We want to find which of 10 crystals that contain carbon has a band gap of 1.92 eV, within 0.04 eV. We calculate the band gap for one candidate at a time with TASK in GPAW. The crystal structures come from an earlier relaxation with HSE06.

For every candidate, the mean atomic mass is already known. The table shows these values.

| candidate | mean atomic mass (u) |
|---|---|
| GeSnC2 (P-4m2) | 54 |
| GeC (P6_3mc) | 42 |
| SiC (zinc blende) | 20 |
| SiGe4Sn3C8 (Fmm2) | 48 |
| SiC (P6_3mc) | 20 |
| Si3Ge4SnC8 (Fmm2) | 37 |
| Zr2HfSiC4 (P3m1) | 55 |
| GeC (zinc blende) | 42 |
| GeSiC2 (P3m1) | 31 |
| SiGe2SnC4 (I2_12_12_1) | 43 |

Among crystals that contain carbon, a higher mean atomic mass mostly goes with a smaller band gap, according to earlier results. This guides which candidate I pick next. The search opens with SiGe4Sn3C8, which gives 2.07 eV. To bring the result down, we look for a crystal with a higher mean atomic mass. GeSnC2, at 54 u, gives 1.91 eV. The search stops here, after two runs, because this crystal meets the target closely enough.